# The pressure at which HfTiO4 (P2_1/m) reaches a set lattice parameter c

At which pressure does the lattice parameter c of HfTiO4 (P2_1/m) come to 7.3596 Å, within 0.0020 Å? The search answers this with PET-MAD-S 1.6+D3(BJ) calculations in UPET. Calculations are available only at 0, 1.5, 3 and 6 GPa.

The starting point is 0 GPa. There the value is 7.3627 Å. A result that is too high calls for a change of setting. The change is chosen because pressure usually shortens the lattice parameters. 1.5 GPa is taken next. It yields 7.3551 Å. The target is 7.3596 Å. It lies between the results of 0 GPa and 1.5 GPa, which are next to each other. Neither is close enough. The best available setting is 0 GPa, giving 7.3627 Å. Interpolating between the two gives about 0.6 GPa.